### Finding a wanted effective electron mass among crystals of space group Cm

The search covers 12 crystals of space group Cm for an effective electron mass of 0.152 mₑ, within 0.010 mₑ. Each candidate is run separately with LDA in GPAW. All crystal structures had been relaxed with another method, r2SCAN+D3(BJ), before these runs.

The table lists the band gap of each candidate, as known from earlier calculations.

| candidate | band gap (eV) |
|---|---|
| AlIn7S8 | 0.8 |
| In3Se2S | 0.4 |
| Be2BrCl3 | 5.7 |
| AlGa2InO6 | 2.2 |
| In3TeSeS | 0.4 |
| Ga6TeSe5 | 0.6 |
| AlGa3B2N6 | 1.6 |
| Ga6Te2Se3S | 0.7 |
| Ga6Se5S | 0.8 |
| Ga4Se3S | 0.9 |
| GaIn3Se3S | 0.4 |
| Ga4TeSeS2 | 0.9 |

Since a larger band gap has mostly meant a larger effective electron mass for crystals of space group Cm in earlier results, the next candidate is picked by its band gap.

1. The search starts with Ga4TeSeS2, which gives 0.165 mₑ.
2. This is too high. The next candidate should have a smaller band gap. Ga6Te2Se3S, at 0.7 eV, gives 0.136 mₑ.
3. Since the result falls short of the target, the next candidate is chosen with a larger band gap. This is AlIn7S8, with a band gap of 0.8 eV, and its calculation yields 0.152 mₑ.

This crystal is the one the search was looking for.